Share of Se replaced by S as a handle on the lattice parameter a of Se (Pm-3m)

Task: find the share of Se replaced by S at which the lattice parameter a of Se (Pm-3m) reaches 2.7912 Å, within 0.0100 Å. Each trial is a PBEsol calculation in ABINIT 10.8.3. Runs can only be set up at the following settings: 0, 25, 75 and 100 %.

The search begins at 100 %, which gives 2.5444 Å. Since the starting setting was an extreme one and its result came out too low, the search can only move in one direction. Trying 25 % gives 2.7299 Å. From a linear estimate based on the last two runs, the target lies near 0 %. The closest setting we can use is 0 %, giving 2.7847 Å. Since this is within the tolerance, no further runs are needed. In total the search took three runs.